# Mean nearest-neighbour distance of MoP2 (C2/m) as a function of biaxial strain in the (001) plane

Question: at which biaxial strain in the (001) plane does the mean nearest-neighbour distance of MoP2 (C2/m) reach 2.3858 Å, within 0.0030 Å? Calculations with PBE in GPAW answer it. The calculations can be done at -1.5, 0, +1.5 and +3 % and at no other setting.

At 0 %, the first run gives 2.4016 Å. Because stretching a crystal usually moves its atoms apart and the current value is too high, the next setting to try is -1.5 %. This yields 2.3840 Å. The value 2.3840 Å at -1.5 % is within tolerance. The search ends after two runs. Interpolation between the runs puts exactly 2.3858 Å at about -1.35 %.